### Searching crystals that contain carbon for a wanted mean nearest-neighbour distance

The task here is to pick out, from 11 crystals that contain carbon, one with a mean nearest-neighbour distance of 2.031 Å to within 0.020 Å. The mean nearest-neighbour distance is calculated one crystal after another, using PBEsol in VASP. Here is the known mean atomic mass for every candidate:

| candidate | structure | mean atomic mass (u) |
|---|---|---|
| TiNbAlC | R3m | 44.9 |
| SiC | WC type | 20.0 |
| ZrVWC3 | P3m1 | 60.3 |
| TiSi2C3 | Cmc2_1 | 23.3 |
| TiVC2 | P4/mmm | 30.7 |
| CaC2 | rutile | 21.4 |
| TaW2Mo2C5 | P3m1 | 80.1 |
| Ga2CO | P3m1 | 41.9 |
| TiTaAlC | P-6m2 | 67.0 |
| TiC | P6_3mc | 29.9 |
| Zr3HfC4 | Cmmm | 62.5 |

Guide for the choice: in earlier results for crystals that contain carbon, those with a higher mean atomic mass mostly also have a larger mean nearest-neighbour distance. Starting with CaC2, the calculated mean nearest-neighbour distance is 1.660 Å. Too low. Going to a higher mean atomic mass, I picked ZrVWC3 (60.3 u), which gives 2.161 Å. A straight line through the last two results puts the target at a mean atomic mass of about 50.2 u. Among the remaining candidates, TiNbAlC comes nearest, at 44.9 u. It gives 2.307 Å. With TiNbAlC, the result moved off target despite its mean atomic mass. The search goes on. To bring the result down, a crystal with a lower mean atomic mass is chosen, namely TiSi2C3 at 23.3 u, and it yields 1.905 Å. The last two results, joined by a straight line, point to a mean atomic mass of about 30.1 u. Among the candidates left, TiC is nearest, with 29.9 u, and gives 2.023 Å. This crystal fits the target of 2.031 Å. The search ends here.